# Screening of crystals of space group P4/mmm for a given effective electron mass

Among 10 crystals of space group P4/mmm, we seek one with an effective electron mass of 0.44 mₑ within 0.01 mₑ. The calculations use AM05 as implemented in VASP, one candidate at a time. For each candidate, the minimum direct gap is known from previous calculations. These values are shown below.

```
candidate,minimum direct gap (eV)
InPb2SbO6,1.42
SrMgO2,1.94
LiZr2AsO6,1.05
KBaI2Br,3.59
SrMgS2,1.62
HfPbSO2,1.43
Ca2ZrSnO6,3.11
HfSnSO2,0.66
HfGeSO2,1.04
ScAl2GaN4,0.67
```

In earlier results for crystals of space group P4/mmm, a larger minimum direct gap usually accompanies a larger effective electron mass. Candidates are chosen with this in mind. We start with SrMgO2, which gives 0.27 mₑ. The result undershoots. A larger minimum direct gap should help, so we take KBaI2Br (3.59 eV). It returns 0.44 mₑ. This crystal is therefore the one sought, and the search ends.